We looked for the thickness of a film with (0001) faces that brings the density of states near the Fermi level of Ti (hcp) to 1.25 states/eV per atom, with a tolerance of 0.02 states/eV per atom, using optB88-vdW in CP2K 2026.2. All crystal structures come from an earlier relaxation with LDA. The runs were limited to 6.8, 11.3, 15.8 and 20.4 Å, so no other settings were available to us.

We started at 15.8 Å and got 1.30 states/eV per atom. The result is too high. With only one point the direction is unclear, so we checked 11.3 Å as well: 1.31 states/eV per atom.

We went in the wrong direction there. Switching to the other side, at 20.4 Å, gives 1.26 states/eV per atom. The result at 20.4 Å, 1.26 states/eV per atom, is within the tolerance, so 20.4 Å is our answer. The search took three runs.